At which pressure does the minimum direct gap of CdSe (wurtzite) reach 1.24 eV, to within 0.01 eV? Calculations with r2SCAN in VASP are used to find out. Calculations can be run only at the following settings: 0, 2, 4, 6 and 8 GPa.

A first calculation at 0 GPa yields 1.09 eV.

With the first run already at an end of the range and its value too low, there was just one direction left to go. Moving that way to 2 GPa gave 1.17 eV.

From the last two runs, a linear estimate places the target near 3.8 GPa. The run at 4 GPa, the nearest available, yields 1.24 eV.

With 1.24 eV at 4 GPa, the result is close enough to 1.24 eV, and the search ends after three runs.